## Effective hole mass of W3MoS8 (Imm2) as a function of biaxial strain in the (010) plane

At which biaxial strain in the (010) plane does W3MoS8 (Imm2) reach an effective hole mass of 0.69 mₑ, within 0.01 mₑ? Runs with PBE+D3(BJ) in VASP answer this. Runs are possible only at -1.6, -0.8, 0, +0.8 and +1.6 %.

Starting at 0 %: 0.66 mₑ. Too low, and the direction is not yet known. Second run at +1.6 %: 0.61 mₑ. Drawing a line through the last two results gives about -0.96 %. At -0.8 % the result is 0.69 mₑ. Close enough to the target of 0.69 mₑ. Search finished.